At which strain along [010] under uniaxial stress does the minimum direct gap of MoO3 (P2_1/m) reach 3.15 eV, within 0.01 eV? This is answered with r2SCAN+rVV10 calculations in the unnamed code. Runs are available only at -0.8, 0, +0.8 and +1.6 %.

At 0 % the result is 3.20 eV. Too high. With one run the direction is unknown, so a second run is made at +0.8 %: 3.15 eV. This is within tolerance. The search ends.